In this exercise we look for the pressure at which ScAlGa2N4 (P3m1) has a band gap of 2.84 eV, within 0.05 eV. The calculations are done with PBE in ABINIT. In this exercise the calculations can be carried out only at the settings 0, 4, 8 and 16 GPa, so the answer must be chosen from among these values.

At 16 GPa, the starting point, the result is 2.93 eV. The value from the first run, made at an extreme setting, is too high. Because no setting lies further out on that side, the search must turn toward the others, and the next run, with 8 GPa, gives 2.68 eV. Both neighbouring settings, 8 GPa and 16 GPa, miss the target of 2.84 eV, one from each side, and neither comes within the tolerance. We therefore take the closer, 16 GPa, with 2.93 eV. A linear estimate between the two results suggests that the target would be met at about 13.1 GPa, a setting not among those available.